Search over shear strain between [110] and [001] for a target mean nearest-neighbour distance of SiGe (zinc blende)

Runs with Tersoff in LAMMPS 22 Jul 2025 were carried out on SiGe (zinc blende) to find the shear strain between [110] and [001] that gives a mean nearest-neighbour distance of 2.389 Å, within 0.001 Å. Runs are possible at 0, +1.12, +2.25 and +3.38 % and at no other settings.

A first run was made at 0 %, giving 2.400 Å.

The first run was made at an end of the available range, and the value obtained was too high. Only settings on one side therefore remain, and +1.12 % is used next. A value of 2.394 Å is obtained.

According to a straight line through the last two points, the target lies at about +2.1 %. A run at the nearest setting, +2.25 %, yielded 2.389 Å.

As the target is reached within the tolerance, the search is stopped. Three runs were made in all.